## Screening crystals that contain lead for a target transverse speed of sound

The question is which of 11 crystals that contain lead has a transverse speed of sound of 1.42 km/s, within 0.07 km/s. The transverse speed of sound is calculated for one candidate at a time with MACE-MPA-0 in MACE. For each candidate, the volume per atom is already known from earlier calculations:

| candidate | volume per atom (Å³) |
|---|---|
| SrHf2PbO6 (P4/mmm) | 14.28 |
| CuPbTe2 (P4/mmm) | 28.95 |
| Sr2HfPbO6 (C2/m) | 14.54 |
| MgPbO3 (cubic perovskite) | 14.55 |
| LaNbAlPbO6 (F-43m) | 12.44 |
| CaHf2PbO6 (P4/mmm) | 14.09 |
| ZnBePb2As4 (I-42m) | 25.45 |
| BaHf2PbO6 (P4/mmm) | 14.63 |
| TiSiPb2O6 (Fm-3m) | 11.56 |
| Mg2PbS3 (P-3m1) | 20.82 |
| BaPb5 (P6/mmm) | 33.88 |

Earlier results for crystals that contain lead show that those with a larger volume per atom mostly have a lower transverse speed of sound, and this guides the choice.

First in line is TiSiPb2O6, whose transverse speed of sound is 3.25 km/s. Since the result is above the target, the next candidate has a larger volume per atom. The choice is CuPbTe2 (28.95 Å³), which gives 1.45 km/s. This crystal is the one the search was looking for, found after two runs.